## Search over biaxial strain in the (0001) plane for a given volume per atom in LaFe2BiO6 (R3)

For LaFe2BiO6 (R3), the biaxial strain in the (0001) plane that gives a volume per atom of 12.40 Å³, within 0.03 Å³, is sought here with SevenNet-0 in SevenNet 0.13.0. Calculations can be carried out only at the following settings: -2, -1, 0, +1 and +2 %.

The search starts at 0 %, which gives 12.72 Å³. Physically, stretching a crystal usually gives it more volume. The value so far being too high, the next run uses -1 % and produces 12.55 Å³.

A straight line through the last two runs reaches the target at about -1.9 %. The nearest available setting is -2 %, which gives 12.39 Å³. The search is complete, since this value is within the tolerance.